Finding one of the crystals of four elements with the wanted elastic constant C11

We have been working through 11 crystals of four elements to find one with an elastic constant C11 of 125 GPa, within 10 GPa, by calculating the elastic constant C11 of each candidate in turn with SevenNet-l3i5+D3(BJ) in SevenNet.

For each of the candidates, the formation energy is available from previous calculations, as shown below.

| candidate | formation energy (eV/atom) |
|---|---|
| YSc2AlO6 (P-6m2) | -3.273 |
| AlGaIn2O6 (P-6m2) | -2.073 |
| Cs2SnI4Br2 (I4/mmm) | -1.324 |
| TiSnSe2S2 (P3m1) | -0.823 |
| CaLiGaAs2 (P3m1) | -0.795 |
| MgSn2PbO4 (I4mm) | -1.526 |
| RbHf2AlO6 (P4/mmm) | -2.958 |
| Li2TaNbO6 (R-3) | -2.614 |
| RbNaI2O8 (R-3m) | -0.784 |
| Cu2GeSnO6 (R3) | -1.139 |
| Cs2HfI3Cl3 (R3m) | -1.866 |

Earlier results for crystals of four elements show that those with a higher formation energy mostly have a lower elastic constant C11, and this was used to guide the choice of candidates.

1. Our starting point was RbHf2AlO6, for which the calculation gave 320 GPa.
2. With the value above the target, we moved to MgSn2PbO4, whose formation energy of -1.526 eV/atom is higher, and found 144 GPa.
3. A linear estimate from the latest two points places the target at a formation energy of about -1.371 eV/atom, and Cs2SnI4Br2, whose formation energy of -1.324 eV/atom is closest among those left, gave 21 GPa.

After three runs, the search closes without finding the crystal it was looking for. The rule behind the search, applied to the results so far, calls for a formation energy between -1.526 eV/atom and -1.324 eV/atom, but no candidate that remains untried lies within those bounds. Of the crystals computed, MgSn2PbO4 came closest, with 144 GPa.